Question: which biaxial strain in the (110) plane gives Sr2TiNbO6 (P4/mmm) a density of 5.42 g/cm³, within 0.01 g/cm³? It is answered by runs with PBEsol in VASP. Results can be obtained for -1.6, -0.8, 0, +0.8 and +1.6 %, and for no other settings.

Run one is made at +0.8 % and gives 5.44 g/cm³. The value so far is too high. Since stretching a crystal usually lowers its density, the next setting is +1.6 %, which gives 5.38 g/cm³. Between the neighbouring settings +0.8 % and +1.6 % the result passes the target of 5.42 g/cm³, yet both miss the tolerance. So the search ends without a match. +0.8 % comes closest with 5.44 g/cm³, and a straight line between the two points gives about +1.07 % for the target.